The question is this. At which strain along [0001] under uniaxial stress does the mean nearest-neighbour distance of NbAl10Mo (R-3) reach 2.6701 Å, within 0.0020 Å? We answer it with calculations using PBEsol in VASP. The available settings are limited to -3, -2, -1 and 0 %. Other settings cannot be computed.

At −2 %, the starting point, the value comes out as 2.6856 Å.

Here the result is too high. Since stretching a crystal usually moves its atoms apart, we can tell where to look rather than guess. The next run uses −3 %, and it yields 2.6710 Å.

That value is near enough to the target, so we stop after two runs.